Which biaxial strain in the (001) plane gives AlSb (zinc blende) the wanted minimum direct gap

Calculations with PBE+SOC in VASP serve to determine the biaxial strain in the (001) plane at which AlSb (zinc blende) reaches a minimum direct gap of 0.93 eV, within 0.01 eV. The accessible settings are limited to 0, +0.5, +1 and +1.5 %, and no intermediate values can be run.

At 0 %, the first run gives 1.05 eV. With the first run at the end of the available range and its result too high, all remaining candidates lie on one side. +1 % is tried next and gives 0.93 eV. This is within the tolerance of the target, and the search ends.